Candidates for a target effective hole mass among crystals of three elements

Objective: identify which of 10 crystals of three elements has an effective hole mass of 1.1 mₑ, within 0.1 mₑ. The effective hole mass is calculated with LDA in CP2K 2026.2, one candidate at a time. Structural relaxation was done separately, with PBEsol, prior to these calculations.

Minimum direct gap for each candidate, from earlier calculations:

```
candidate         minimum direct gap (eV)
Rb3As5O9 (P31m)                     2.892
MgAl2O4 (spinel)                    5.117
ZnSiN2 (Pna2_1)                     3.850
TiSi3C4 (P-4m2)                     1.351
AlInO3 (R-3c)                       2.062
La2SO2 (P-3m1)                      3.315
CaCO3 (R-3c)                        5.058
PbGeO3 (C2/m)                       1.365
SiC3O8 (C2)                         6.537
ZnSiN2 (R-3m)                       2.713
```

Among crystals of three elements, minimum direct gap and effective hole mass mostly rise together in earlier results: a larger minimum direct gap goes with a larger effective hole mass. The search uses this. The search starts with SiC3O8, which gives 1.7 mₑ. The last value is too high. Moving to a smaller minimum direct gap, the next candidate is CaCO3, with 5.058 eV. It gives 2.3 mₑ. The result for CaCO3 moved away from the target, contrary to the rule of thumb. The minimum direct gap is therefore not the only factor. The search continues. Since the value exceeds the target, PbGeO3 is chosen next for its smaller minimum direct gap of 1.365 eV. Result: 0.6 mₑ. By a linear estimate from the last two results, the target lies at a minimum direct gap near 2.451 eV. ZnSiN2 (R-3m), at 2.713 eV, is the closest remaining candidate and gives 0.7 mₑ. The result is below the target, so the next candidate has a larger minimum direct gap: ZnSiN2 (Pna2_1), at 3.850 eV. It gives 1.2 mₑ. This crystal is the one sought. The search is complete.